Finding a target formation energy among crystals of four elements

Among 12 crystals of four elements, we look for a formation energy of -3.0022 eV/atom, to within 0.1000 eV/atom, running MACE-MPA-0 in MACE for one candidate after another.

For guidance, the known mean atomic mass of each candidate appears in the following table.

| candidate | structure | mean atomic mass (u) |
|---|---|---|
| YSc2Al2N5 | R-3m | 30 |
| Sr3HfSnO7 | I4mm | 56 |
| Zr2Si3GeN8 | C2/m | 32 |
| Ta2VCN2 | Pm | 75 |
| YScTi2O6 | P2_1/c | 33 |
| Zr6AlGaCo | P-6 | 78 |
| Bi2Sb2Te5Se | Cm | 138 |
| GaIn5As4P2 | Pm | 84 |
| AlGa3In2N6 | Cm | 46 |
| ZrTi3N4O2 | Amm2 | 32 |
| AlGaAsN | R3m | 46 |
| Ti3ZnCdO8 | R3m | 35 |

Among crystals of four elements, earlier results show that a higher mean atomic mass mostly goes with a higher formation energy, and the choice follows this. With Bi2Sb2Te5Se as the starting point, the result is -0.2382 eV/atom. Since the result exceeds the target, Sr3HfSnO7 follows, with a lower mean atomic mass of 56 u, and yields -2.9356 eV/atom. That matches the target of -3.0022 eV/atom, so this is the crystal the search was looking for. Total: two runs.